Density of Ga2CdAs2 (Cmmm) and the pressure required for a given value

Which pressure gives Ga2CdAs2 (Cmmm) a density of 7.137 g/cm³, to a tolerance of 0.030 g/cm³? Runs with r2SCAN+D3(BJ) in VASP settle the question. The settings open to calculation are restricted to 0, 2, 4 and 6 GPa.

Starting at 0 GPa, one obtains 6.614 g/cm³.

Given that pressure raises the density, a value that is too low points towards 2 GPa. The run at that setting gives 6.804 g/cm³.

A straight line through the last two runs reaches the target at about 5.5 GPa. The nearest available setting, 6 GPa, gives 7.131 g/cm³.

That result lies within the tolerance, and the search is complete.